This search covers 11 films that contain aluminium. We seek an ionisation energy of 5.493 eV within 0.090 eV. Each candidate is calculated in turn with LDA in SIESTA. We used structures relaxed with PBE.

Earlier calculations give the band gap of each candidate:

```json
[
  {"candidate": "Al2O3(0001)", "crystal structure": "R-3c", "film": "6.6 Å", "band gap (eV)": 4.994},
  {"candidate": "MgAl2N2(11-20)", "crystal structure": "R-3m", "film": "7.6 Å", "band gap (eV)": 0.535},
  {"candidate": "Al2InSb3(11-20)", "crystal structure": "P3m1", "film": "4.5 Å", "band gap (eV)": 1.367},
  {"candidate": "Al2InSb2As(11-20)", "crystal structure": "P3m1", "film": "6.6 Å", "band gap (eV)": 0.277},
  {"candidate": "AlGa2SbAs2(010)", "crystal structure": "Cm", "film": "4.2 Å", "band gap (eV)": 1.494},
  {"candidate": "Al4C3(11-20)", "crystal structure": "R-3m", "film": "5.0 Å", "band gap (eV)": 0.216},
  {"candidate": "GaAlAs2(100)", "crystal structure": "Pmn2_1", "film": "8.1 Å", "band gap (eV)": 1.562},
  {"candidate": "AlInO3(100)", "crystal structure": "C2/m", "film": "12.8 Å", "band gap (eV)": 2.226},
  {"candidate": "Al2InP2N(11-20)", "crystal structure": "P3m1", "film": "5.6 Å", "band gap (eV)": 0.573},
  {"candidate": "GaAlN2(11-20)", "crystal structure": "P3m1", "film": "4.8 Å", "band gap (eV)": 1.514},
  {"candidate": "Al3GaSb4(11-20)", "crystal structure": "R3m", "film": "4.4 Å", "band gap (eV)": 1.401}
]
```

For films that contain aluminium, band gap and ionisation energy mostly rise together in earlier results. A larger band gap therefore suggests a higher ionisation energy.

1. The first candidate is MgAl2N2(11-20). Its ionisation energy comes out at 4.057 eV.
2. Below the target, the search moves to a larger band gap and takes AlInO3(100) (2.226 eV). This gives 6.982 eV.
3. By a straight line through the last two points, the target lies near a band gap of 1.365 eV. We take Al2InSb3(11-20), with 1.367 eV, and obtain 5.105 eV.
4. A straight line through the last two results puts the target at a band gap of about 1.545 eV. Of the remaining candidates, GaAlAs2(100) comes nearest, at 1.562 eV. It gives 5.505 eV.

It meets the target within the tolerance. The search ends after four runs.